**On the biaxial strain in the (001) plane at which Ga3Fe (P4_2/mnm) attains a set effective electron mass**

The biaxial strain in the (001) plane is to be found at which Ga3Fe (P4_2/mnm) has an effective electron mass of 1.06 mₑ, within 0.01 mₑ. Calculations are done with r2SCAN in VASP 6.6.1. No settings other than -1.2, 0, +1.2 and +2.4 % are available for runs.

At 0 %, the first result is 0.95 mₑ. This is too low. With one run, the direction is not yet known, so a second run is made at +1.2 %, giving 1.01 mₑ. A linear estimate from the last two runs puts the target near +2.2 %. The closest setting available is +2.4 %, which gives 1.06 mₑ. The target of 1.06 mₑ is met within the tolerance. The search is complete after three runs.

For reference, the runs are tabulated below in the order in which they were made.

| strain (%) | electron mass (mₑ) |
|---|---|
| 0 | 0.95 |
| 1.2 | 1.01 |
| 2.4 | 1.06 |